Question: which of 8 crystals that contain zinc has a minimum direct gap of 0.920 eV, within 0.060 eV? The minimum direct gap is calculated for one candidate at a time with LDA in FLEUR. Before these calculations, all structures were relaxed using HSE06.

Already available for all candidates is the mean atomic mass, shown below.

```
candidate   structure  mean atomic mass (u)
ZnAg2SnS4         I-4                 66.01
ZnS          wurtzite                 48.72
ZnTe         wurtzite                 96.49
Zn2GaCuTe4      I-42m                 96.80
ZnGeP2          I-42d                 49.99
TiZnO3         I4/mcm                 32.25
HfZn2SnO6          R3                 52.40
Zn2GeSnO6          R3                 41.81
```

Among crystals that contain zinc, a higher mean atomic mass has mostly gone with a smaller minimum direct gap in earlier results, and the search uses this as a guide.

Run 1: ZnGeP2, with 1.180 eV.

The value is above target. A higher mean atomic mass should help, so HfZn2SnO6 (mean atomic mass 52.40 u) was run next and gives 2.595 eV.

HfZn2SnO6 goes against the rule of thumb, showing that mean atomic mass does not fully determine the result. Further candidates follow. Next, Zn2GaCuTe4, picked for its higher mean atomic mass of 96.80 u because the last value was too high. It returns 0.479 eV.

With the result too low, the search moves to ZnTe, whose mean atomic mass is 96.49 u, a lower value. It yields 0.946 eV.

Since this crystal fits, the search stops after four runs.